Biaxial strain in the (001) plane needed for a chosen volume per atom in TaNbN2 (C2/m)

The volume per atom of TaNbN2 (C2/m) should come to 10.42 Å³, within 0.04 Å³. I search over the biaxial strain in the (001) plane, with MACE-MPA-0 in MACE 0.3.16. I can only run the calculation at -3, -1.5, 0, +1.5 and +3 %.

I start at 0 %. It gives 10.82 Å³. I need to correct a value that is too high. Given that stretching a crystal usually gives it more volume, the setting to try is -1.5 %. It yields 10.62 Å³. A linear estimate gives about -3.0 %. I take -3 %, the nearest setting, and get 10.43 Å³. That meets the target of 10.42 Å³, and I end the search.

Below are all runs, in the order in which I ran them.

| strain (%) | volume per atom (Å³) |
|---|---|
| 0 | 10.82 |
| -1.5 | 10.62 |
| -3 | 10.43 |